Calculations with PET-OMat-S in UPET 0.3.1 are used to identify the strain along [100] under uniaxial stress that brings the uniaxial stress of Ti4Ni4Si3Ge (Pm) to -0.80 GPa, within 0.20 GPa. Calculations can be performed only at the following settings: -1, -0.5, +0.5 and +1 %.

A first calculation is carried out at -1 % and returns -1.83 GPa.

It is known that more stretching needs more tensile stress. As the value at this stage is too low, the search proceeds to +0.5 %, which gives 0.86 GPa.

Drawing a straight line through the two most recent runs gives an estimate of about -0.43 %. Of the available settings, -0.5 % lies nearest, and the run there gives -0.90 GPa.

The run at -0.5 %, giving -0.90 GPa, satisfies the target of -0.80 GPa after three runs.

For reference, the runs are tabulated below in the order of their execution.

```
strain (%)  uniaxial stress (GPa)
-1                          -1.83
0.5                          0.86
-0.5                        -0.90
```